# Finding the pressure that gives Pd3PtSi2Ge2 (Pm) the wanted density

Using VASP 6.6.1 with PBEsol, I searched for the pressure at which the density of Pd3PtSi2Ge2 (Pm) comes to 9.90 g/cm³, within 0.02 g/cm³. Calculations were possible at 0, 2, 4 and 6 GPa, and at no other settings.

Starting point 0 GPa, result 9.71 g/cm³. The value so far is too low. Since pressure raises the density, the next run goes to 4 GPa, which gives 9.94 g/cm³. With the target bracketed by 0 GPa and 4 GPa, 2 GPa is the next setting to try, and it gives 9.83 g/cm³. Neither 2 GPa nor 4 GPa gets within the tolerance, although the target of 9.90 g/cm³ lies between their results and the two settings are neighbours. Closest result: 9.94 g/cm³, from 4 GPa. By linear interpolation the target corresponds to about 3.3 GPa.